# Searching among crystals of two elements for a given minimum direct gap

We look among 14 crystals of two elements for one with a minimum direct gap of 4.822 eV, within 0.100 eV. The candidates are calculated one after the other with PBE0@PBE, using GPAW. Before these calculations, the structures were relaxed with rev-vdW-DF2. For each candidate we already know the mean atomic mass, as listed below.

```
candidate         mean atomic mass (u)
GaTe (P6_3/mmc)                   98.7
PbI2 (CdI2 type)                 153.7
SnI2 (Pnma)                      124.2
GeF2 (rutile)                     36.9
BiBr3 (P2_1/c)                   112.2
MoO3 (Pnma)                       36.0
GeI2 (R-3m)                      108.8
PbI2 (Cmce)                      153.7
InBr (Cmcm)                       97.4
PbCl2 (Cmce)                      92.7
MoO3 (P2_1/m)                     36.0
BN (P-6m2)                        12.4
BN (P6_3/mmc)                     12.4
PtI2 (P2_1/c)                    149.6
```

Among crystals of two elements, a higher mean atomic mass has mostly gone together with a smaller minimum direct gap in earlier results, and this is used to choose among the candidates.

We start with GaTe. Its minimum direct gap is 1.766 eV.

That is too low, so the next candidate is a crystal with a lower mean atomic mass: BN (P-6m2), whose mean atomic mass is 12.4 u. It gives 6.525 eV.

Assuming a straight line through the last two results gives an estimated mean atomic mass of 43.3 u. Of the candidates still open, GeF2, with 36.9 u, is closest. It gives 4.939 eV.

That is too high, so the next candidate is a crystal with a higher mean atomic mass: PbCl2, whose mean atomic mass is 92.7 u. It gives 4.844 eV.

That matches the target, 4.822 eV, and the search ends here.